The task is to find, among 11 films with (11-20) faces, a crystal whose ionisation energy is 5.49 eV to within 0.10 eV. Candidates are computed one by one with BLYP in SIESTA. We take the structures as relaxed with PBE, a separate method from the one behind the tabulated values. The following table collects the band gap of the candidates, as found in earlier calculations.

```
candidate          crystal structure             film  band gap (eV)
Y2Ni2BiSb(11-20)                 R3m            9.1 Å            0.2
Al2Ga3AsP4(11-20)                R3m            7.9 Å            1.4
Li2NbBiO6(11-20)                 R-3            7.9 Å            0.9
Cd2HgSeS2(11-20)                P3m1            6.4 Å            1.5
MgZn4Se4S(11-20)                 R3m            4.0 Å            2.8
Na3I2Cl(11-20)                 P-3m1            6.6 Å            3.2
YScInN3(11-20)                  P3m1           10.1 Å            1.0
YAlO3(11-20)                    R-3c            5.3 Å            4.1
Si3Ge(11-20)                     R3m  3.9 Å, H-capped            2.3
CaZrPN(11-20)                    R3m            5.3 Å            1.2
B4AsPN2(11-20)                   R3m            5.9 Å            1.0
```

Among films with (11-20) faces, a larger band gap has mostly gone together with a higher ionisation energy in earlier results, and we use this to choose.

The search begins with Y2Ni2BiSb(11-20), which gives 2.96 eV. Too low. The next candidate, MgZn4Se4S(11-20), has a larger band gap (2.8 eV) and gives 5.55 eV. That matches 5.49 eV within the tolerance, so this crystal is the one sought, found after two runs.